### Biaxial strain in the (001) plane and the in-plane stress of SiGe (Pmma)

Target: an in-plane stress of -1.2 GPa ± 0.2 GPa for SiGe (Pmma). Setting varied: biaxial strain in the (001) plane. Method: PBE in GPAW. Runs are available only at -1, -0.5, +0.5 and +1 %.

Run 1 at +1 %: 1.4 GPa.

The result so far is too high. Since more stretching needs more tensile stress, the next run uses +0.5 %, which gives 0.7 GPa.

A straight line through the last two runs reaches the target at about -0.86 %. The nearest available setting, -1 %, gives -1.5 GPa.

Since the runs at -1 % and +0.5 % bracket the target, -0.5 % is tried next and gives -0.7 GPa.

Between the adjacent settings -1 % and -0.5 % the result crosses -1.2 GPa, yet neither run is within the tolerance. Of the two, -1 % is closer, giving -1.5 GPa. A linear estimate puts the crossing at about -0.81 %.